Finding the pressure that gives CdCu4HgSn2Te8 (Amm2) a chosen lattice parameter a

The task is to find the pressure at which the lattice parameter a of CdCu4HgSn2Te8 (Amm2) reaches 8.497 Å, within 0.020 Å. Calculations with r2SCAN in VASP 6.6.1 answer it. Settings are fixed in advance. They are 0, 2, 4 and 8 GPa, and runs are possible at these only.

The opening run uses 0 GPa. It yields 8.858 Å. So far the result is too high. Since pressure usually shortens the lattice parameters, the search moves to 4 GPa. That run gives 8.651 Å.

The last two runs suggest, on a straight line, a setting of about 7.0 GPa. The nearest available one is 8 GPa. At 8 GPa, the value is 8.498 Å. The result meets the target of 8.497 Å within the tolerance. The search stops after three runs.